Among 14 crystals of space group P3m1 that contain hydrogen, we look for one whose heat capacity at 300 K is 20.3 J/(K·mol of atoms), to within 0.1 J/(K·mol of atoms). Each candidate is calculated in turn with PBEsol, using VASP 6.6.1. Earlier calculations give the volume per atom of every candidate. These values are collected in the following table.

| candidate | volume per atom (Å³) |
|---|---|
| CaAlSiH | 16.8 |
| SrAlSiH | 18.4 |
| BaGaGeH | 20.4 |
| CaGaSnH | 19.6 |
| CaGaSiH | 16.5 |
| BaAlGeH | 20.7 |
| SrAlGeH | 18.8 |
| SrGaGeH | 18.6 |
| CaGeBH | 13.0 |
| SrGaSnH | 21.3 |
| BaGaSnH | 23.1 |
| CaGaGeH | 17.0 |
| BaAlSiH | 20.5 |
| BaGaSiH | 19.9 |

Among crystals of space group P3m1 that contain hydrogen, a larger volume per atom has mostly gone together with a higher heat capacity at 300 K in earlier results, and the search makes use of this.

The search starts with CaGeBH. Its heat capacity at 300 K is 16.5 J/(K·mol of atoms). The result lies below the target. We therefore turn to a crystal with a larger volume per atom, namely SrGaSnH (21.3 Å³), and obtain 20.3 J/(K·mol of atoms). This crystal satisfies the search, which ends here after two runs.